This part of the data set records a search for the pressure that brings the mean nearest-neighbour distance of CsBr (CsCl type) to 3.478 Å, to within 0.020 Å, using calculations with PBEsol in Quantum ESPRESSO 7.5. The settings available for runs are 0, 2, 4 and 8 GPa, and each run uses exactly one of them.

A first calculation at 8 GPa returns 3.368 Å. The value so far was too low, and since pressure usually brings the atoms closer together, the search moved to 2 GPa, which gave 3.552 Å.

Drawing a straight line through the two most recent results puts the target at about 4.4 GPa. The closest setting that can be used is 4 GPa, which gives 3.475 Å. This meets the target of 3.478 Å within the tolerance, and the search stopped after three runs in total.